Finding a given band gap among crystals that contain aluminium

The task is to find, among 9 crystals that contain aluminium, one with a band gap of 2.9 eV, within 0.1 eV. Candidates are calculated one by one with r2SCAN+D3(BJ) in GPAW 26.7.0. All structures come from an earlier relaxation with PBE+D3(BJ). The following table gives the mean atomic mass, known in advance, for all candidates:

```
candidate           mean atomic mass (u)
AlInPCl (R3m)                      52.06
AlB5N6 (P-6m2)                     13.76
AlBSbN (P-6m2)                     43.39
AlGa4In3Te8 (P3m1)                104.45
AlPTe4 (I222)                      94.73
AlGa3B2P6 (P-6m2)                  36.97
Al3InB4N8 (Pmm2)                   21.94
AlGa5N6 (P-6m2)                    38.30
AlB7N8 (P-6m2)                     13.42
```

Earlier results for crystals that contain aluminium show that a higher mean atomic mass mostly goes with a smaller band gap. This guides the choice among these candidates.

Al3InB4N8 is calculated first and gives 0.8 eV. Since the result is too low, the next choice is AlB7N8, with a lower mean atomic mass of 13.42 u. The calculation gives 3.0 eV. The result matches the target within the tolerance. The search ends with this crystal after two runs.